This entry records the search for the thickness of a film with (001) faces at which the band gap of SiO2 (rutile) reaches 1.96 eV, within 0.02 eV. Each run is a PBEsol+D3 calculation performed in GPAW. The crystal structures had been relaxed with r2SCAN before these calculations were performed. Calculations are available only at the following settings: 4, 6.7, 9.4 and 12.1 Å.

The initial setting is 6.7 Å, and the corresponding result is 2.30 eV. The value is too high, and one run alone does not indicate how the setting should change. A second calculation at 9.4 Å yields 2.39 eV. Since the value moved away from the target, the next setting, 4 Å, is chosen on the other side. The result is 1.96 eV. This is close enough to the target of 1.96 eV to satisfy the tolerance. The search therefore ends, having required three runs.